The question addressed here is which of 10 crystals of space group Pm reaches an effective hole mass of 0.384 mₑ, with a tolerance of 0.020 mₑ. It is answered by calculating the effective hole mass with r2SCAN+D3(BJ) in GPAW 26.7.0, candidate by candidate.

The following table lists the minimum direct gap of the candidates, taken from previous calculations.

<table>
<tr><th>candidate</th><th>minimum direct gap (eV)</th></tr>
<tr><td>GeSnSe2S2</td><td>0.71</td></tr>
<tr><td>W4Se3S5</td><td>1.51</td></tr>
<tr><td>ZrSeS2</td><td>1.26</td></tr>
<tr><td>BiSb3Te2Se4</td><td>0.67</td></tr>
<tr><td>BiSb3Te6</td><td>0.47</td></tr>
<tr><td>InBi2SbTe6</td><td>0.70</td></tr>
<tr><td>Al2Ga6Te3Se3S2</td><td>1.33</td></tr>
<tr><td>ZrHf3Se3S5</td><td>1.13</td></tr>
<tr><td>GaIn3Te4</td><td>0.62</td></tr>
<tr><td>Ga3In5Se5S3</td><td>1.08</td></tr>
</table>

In earlier results for crystals of space group Pm, those with a larger minimum direct gap have, for the most part, a larger effective hole mass. The selection of candidates takes this into account.

1. The initial calculation, for ZrHf3Se3S5, returns 0.318 mₑ.
2. This lies below the target. With its larger minimum direct gap of 1.33 eV, Al2Ga6Te3Se3S2 is calculated next and gives 0.373 mₑ.

This is close enough to the target of 0.384 mₑ, and the search concludes with this crystal after two runs.